We search 11 crystals of space group P-1 that contain oxygen for one with a band gap of 3.97 eV, within 0.20 eV, and calculate each candidate in turn with r2SCAN in VASP. All structures come from a prior relaxation with PBE.

The following table gives the mean atomic mass, known in advance, for each candidate.

```
candidate   mean atomic mass (u)
Na2CuW2O8                     47
Mg2B2O5                       17
BiSbAs2O10                    46
Li2CuW2O8                     44
ZrTiSiSnO8                    34
Mg2Al2O5                      20
TaAlO4                        45
Al2SiO5                       20
LuGaAg2O4                     66
HfSiGe2O8                     40
VBi2SbO8                      60
```

For crystals of space group P-1 that contain oxygen, earlier results link a higher mean atomic mass to a smaller band gap in most cases, and we pick candidates accordingly. First comes ZrTiSiSnO8, with a result of 2.02 eV. Too low, so we pick Mg2B2O5, with a lower mean atomic mass of 17 u, and get 5.79 eV. Too high, so we pick Mg2Al2O5, with a higher mean atomic mass of 20 u, and get 4.00 eV. The search therefore ends with this crystal as the one we are looking for.